Among 11 crystals of space group P4/mmm that contain ruthenium, a crystal with a Debye temperature of 487 K is sought, within a tolerance of 8 K. Each candidate is calculated in turn, with MACE-MPA-0 in MACE 0.3.16. The following table gives the known mean atomic mass of each candidate.

```
candidate      mean atomic mass (u)
Nb2AgRu                          99
TiAl2Ru3                         68
Co2NiRu                          69
MnCo2Ni2Pt2Ru                    98
BaSrRu2O6                        52
Nb2CoRu                          86
Ti2Al5Ru                         41
CoRuSn4                         106
NbAlRu2                          81
TiTa2Ru3                        119
CaRu2PbO6                        55
```

Previous results for crystals of space group P4/mmm that contain ruthenium point to an opposing tendency, namely that a higher mean atomic mass mostly accompanies a lower Debye temperature. This informs the choice.

The search began with Co2NiRu. Its Debye temperature came out as 503 K. The result exceeds the target. The next candidate is therefore NbAlRu2, whose mean atomic mass is higher at 81 u. Its result was 490 K. This identifies the crystal in question, and no further candidates were examined.